Goal: a mean nearest-neighbour distance of 2.39 Å (within 0.03 Å) for Si5Ge6Sn (Cm), reached by changing the share of Ge replaced by C. Calculations were done with PBEsol in GPAW. Runs were only possible at 0, 16.7, 50, 83.3 and 100 %.

The first run, at 16.7 %, gave 2.25 Å. Too low. With only one point the direction was unclear, so we ran a second calculation at 0 %, which gave 2.41 Å. The value was within the tolerance, so we stopped after two runs. Interpolated between the runs, exactly 2.39 Å would be reached at about 2.1 %.